Target: a volume per atom of 14.525 Å³ ± 0.020 Å³ for Ir (fcc). Runs with PBE in SIESTA vary the pressure until the target is met. Runs are possible only at 0, 2.5, 5 and 10 GPa.

A run at 5 GPa opens the search with 14.335 Å³. Because pressure lowers the volume per atom, a value that is too low calls for a step toward 2.5 GPa. That run yields 14.428 Å³.

A straight line through the last two runs reaches the target near −0.1 GPa. The nearest available setting is 0 GPa, which gives 14.539 Å³. That is within the tolerance. The search ends after three runs.